## Search over pressure for a target Young's modulus in SiC (wurtzite)

Calculations with PBEsol in Quantum ESPRESSO 7.5 were run to find the pressure that brought the Young's modulus of SiC (wurtzite) to 461 GPa within 2 GPa. Only the settings 0, 5, 10 and 20 GPa were available for runs.

A first calculation at 0 GPa returned 434 GPa. The search started from an end setting, where the value was found to be too low. This left settings on one side only. 10 GPa followed and yielded 460 GPa. This satisfied the target value, 461 GPa, within the tolerance. The search was stopped after two runs.